Which of these 15 crystals that contain zirconium reaches a band gap of 1.71 eV, to within 0.10 eV? To find out, we run PBE calculations in GPAW, one crystal after another.

Each candidate's volume per atom is known from previous calculations and is listed below.

| candidate | volume per atom (Å³) |
|---|---|
| ZrHfO4 (P4/mmm) | 11.046 |
| ZrHfMo4 (F-43m) | 18.200 |
| ZrHf (Cmmm) | 22.619 |
| ZrPtGe2 (Pmn2_1) | 18.057 |
| ZrHfTi2O8 (P1) | 10.904 |
| Zr2TiC3 (P-3m1) | 12.072 |
| ZrPbSe3 (P4mm) | 31.506 |
| BaSrZrTiO6 (Pm) | 13.719 |
| Ba2ZrTaO6 (Fm-3m) | 14.566 |
| ZrHfSi2O8 (P2) | 11.484 |
| Zr2Nb4C3 (P-3m1) | 15.033 |
| ZrCrAgS4 (P2/m) | 20.669 |
| BaZrAl2O6 (P4/mmm) | 10.808 |
| Zr3Si3N8 (Imm2) | 11.858 |
| ZrTiGe2 (Amm2) | 17.823 |

In earlier results for crystals that contain zirconium, the band gap was mostly smaller where the volume per atom was larger. We use that to pick the next candidate.

The first candidate is Zr2Nb4C3, and its band gap comes out at 0.00 eV. Below target. Going to a smaller volume per atom, we calculate BaZrAl2O6 (10.808 Å³) and get 1.69 eV. This crystal meets the target within the tolerance. The search took two runs in total.